## Tuning the minimum direct gap of LiSbO2 (P3m1) by pressure

The minimum direct gap of LiSbO2 (P3m1) is to reach 1.61 eV, within 0.02 eV, by a suitable choice of pressure. Calculations with PBE+D3 in Quantum ESPRESSO 7.5 find it. The search is restricted to 0, 1, 2 and 4 GPa, since no other settings can be run.

We begin at 0 GPa and obtain 1.86 eV. Result of the first run: too high, at the end of the range. Hence the search continues on the one remaining side, with 2 GPa, which gives 1.62 eV. The run at 2 GPa gives 1.62 eV, close enough to 1.61 eV. That ends the search after two runs.